Search over the biaxial strain in the (001) plane for B2SbAs (P-4m2), target minimum direct gap 0.89 eV, tolerance 0.01 eV. Method PBEsol, program PySCF. Available settings for the runs: -2.25, -1.5, -0.75 and 0 %. No other values can be run.

Initial setting 0 %. Result: 0.80 eV. The starting setting was the end of the available range, and its value was too low. The search can move in one direction only. Next: -0.75 %, giving 0.83 eV.

The last two runs, joined by a straight line, put the target near -2.25 %. At -2.25 %, the nearest setting, the result is 0.89 eV. The target was 0.89 eV, and this result is within tolerance. Done.